Here is our question. Which of 12 films that contain bismuth has a minimum direct gap of 1.5 eV, within 0.1 eV? We calculate the minimum direct gap for one candidate at a time, using PBEsol in GPAW 26.7.0. For each candidate, the mean nearest-neighbour distance has been calculated before. These values are collected below.

```
candidate           crystal structure                     film  mean nearest-neighbour distance (Å)
TlBiS2(11-20)                    R-3m                    8.2 Å                                2.688
KBiS2(11-20)                     R-3m                    6.1 Å                                2.841
SrZrBi2(11-20)                   R-3m                    4.3 Å                                2.994
Bi2SeO2(100)                   I4/mmm                    7.7 Å                                2.305
AgBiSCl2(100)                    Cmcm                    4.0 Å                                2.511
Ga2BiSb(110)                        –   9 Å, Sb at the surface                                2.682
Al2BiAs(11-20)                    R3m                    8.5 Å                                2.528
CsBiClF5(11-20)                     –   8 Å, Cl at the surface                                2.198
KMgBi(100)                          –    7 Å, K at the surface                                3.114
TaBiTe4(100)                   Pmn2_1                    3.9 Å                                2.668
K3Ag2Bi5S10(11-20)                  –  10 Å, Ag at the surface                                2.682
InBiS3(010)                    P2_1/m                    7.7 Å                                2.500
```

Earlier results for films that contain bismuth show a trend. Those with a larger mean nearest-neighbour distance mostly have a smaller minimum direct gap. We use this to guide our choice. We start with AgBiSCl2(100). The calculation gives 2.0 eV. The target is lower than this. We move to a crystal with a larger mean nearest-neighbour distance. That is TlBiS2(11-20), at 2.688 Å. The result is 1.5 eV. Here we have found the crystal we were looking for. No more candidates need checking.